Here we search for the shear strain between [001] and [110] that gives Mg3ZnO4 (Pm-3m) a minimum direct gap of 3.521 eV, with a tolerance of 0.004 eV, by running revPBE+U+D4 calculations in the unnamed code. The structures used here were relaxed beforehand with PBEsol, another method. Runs are available at 0, +0.75, +1.5 and +2.25 % and at no other settings.

The first run, at 0 %, gives 3.548 eV. The value from the first run, made at the end of the range, is too high. The remaining settings all lie on one side, so +1.5 % comes next. It yields 3.490 eV.

The straight line through our last two points crosses the target near +0.70 %. Running at +0.75 %, the closest setting, gives 3.520 eV. That result is close enough to 3.521 eV, and we can stop.

To close this part, the following table gathers all the runs in the order they were carried out.

```
strain (%)	minimum direct gap (eV)
0	3.548
1.5	3.490
0.75	3.520
```